Which of 11 films with (100) faces that contain oxygen has an electron affinity of 6.083 eV, within 0.100 eV? The electron affinity is calculated with PBEsol in VASP, one candidate at a time.

From earlier calculations, the band gap of every candidate is already known.

```json
[
  {"candidate": "SrZrO3(100)", "crystal structure": "Pnma", "film": "8.7 Å", "band gap (eV)": 3.568},
  {"candidate": "SrLaGaO4(100)", "crystal structure": "I4mm", "film": "3.8 Å", "band gap (eV)": 2.831},
  {"candidate": "TiO2(100)", "crystal structure": "C2/m", "film": "11.6 Å", "band gap (eV)": 1.715},
  {"candidate": "ScTaO4(100)", "crystal structure": "Cmmm", "film": "10.0 Å", "band gap (eV)": 0.230},
  {"candidate": "Zn3CdO4(100)", "crystal structure": "–", "film": "11 Å, Cd at the surface", "band gap (eV)": 0.655},
  {"candidate": "ZrTiO4(100)", "crystal structure": "Pmma", "film": "7.8 Å", "band gap (eV)": 2.418},
  {"candidate": "CsAuO(100)", "crystal structure": "Cmcm", "film": "8.7 Å", "band gap (eV)": 1.109},
  {"candidate": "LiMnPO4(100)", "crystal structure": "I-4", "film": "12.1 Å", "band gap (eV)": 1.582},
  {"candidate": "YNbO4(100)", "crystal structure": "P2_1", "film": "5.1 Å", "band gap (eV)": 2.722},
  {"candidate": "CaMnO3(100)", "crystal structure": "Pnma", "film": "5.3 Å", "band gap (eV)": 0.822},
  {"candidate": "VSbO4(100)", "crystal structure": "I-4m2", "film": "3.9 Å", "band gap (eV)": 2.429}
]
```

Earlier results for films with (100) faces that contain oxygen link band gap and electron affinity: where the band gap is larger, the electron affinity is mostly smaller. This rule guides the search.

Calculated first, SrZrO3(100) gives an electron affinity of 2.337 eV. That lies below the target. Choosing a smaller band gap leads to Zn3CdO4(100), at 0.655 eV, which gives 4.935 eV. The result is too low. Next is ScTaO4(100), whose band gap is smaller at 0.230 eV, and it gives 6.104 eV. This crystal meets the target within the tolerance, which ends the search.